We now use Quantum ESPRESSO and PBE to find out at what share of In replaced by Al the band gap of InN (zinc blende) comes to 3.227 eV, allowing a tolerance of 0.200 eV. Each calculation has to use one of the settings listed here: 0, 25, 50, 75 and 100 %.

Starting at 50 %, we obtain 1.003 eV.

Since the result is too low and one point tells us nothing about the direction, we add a run at 75 %. This gives 2.349 eV.

Fitting a straight line to the last two runs puts the target at about 91 %. Running at the nearest available setting, 100 %, we obtain 3.301 eV.

This is near enough to 3.227 eV, so we stop after three runs.

The runs discussed above are collected in the table below, in the order in which they were carried out.

| share replaced (%) | band gap (eV) |
|---|---|
| 50 | 1.003 |
| 75 | 2.349 |
| 100 | 3.301 |